**Finding the strain along [100] under uniaxial stress that gives AlGa3O6 (Cm) a chosen volume per atom**

At which strain along [100] under uniaxial stress does the volume per atom of AlGa3O6 (Cm) reach 10.64 Å³, within 0.01 Å³? Calculations with CHGNet 0.3.0 in the chgnet package answer this. For this question the available settings are 0, +1.2, +2.4 and +3.6 %. No other values can be computed.

Starting at +3.6 %, the calculation gives 10.68 Å³. Here the value is too high, and stretching a crystal usually gives it more volume. This points to +2.4 % as the next setting, which yields 10.64 Å³. The target, 10.64 Å³, is reached within the tolerance, so the search ends.